## Dependence of the mean nearest-neighbour distance of GeSnTeSe (R3m) on share of Se replaced by S

Target: a mean nearest-neighbour distance of 2.8241 Å for GeSnTeSe (R3m), to within 0.0090 Å. Variable: share of Se replaced by S. Calculations: PBEsol, GPAW. Calculations are available only at 0, 33.3, 66.7 and 100 %.

At 33.3 %, the calculation yields 2.8066 Å. Below target, direction unknown. A second run at 66.7 % gives 2.7950 Å. The value moved away from the target. A run at 0 %, on the opposite side, gives 2.8540 Å. The search ends without a match. Settings 0 % and 33.3 % are neighbours and their results enclose 2.8241 Å, yet both fall outside the tolerance. Closest: 33.3 %, 2.8066 Å. Interpolated setting for the target: about 21 %.

Complete list of runs, in order of execution:

| share replaced (%) | mean nearest-neighbour distance (Å) |
|---|---|
| 33.3 | 2.8066 |
| 66.7 | 2.7950 |
| 0 | 2.8540 |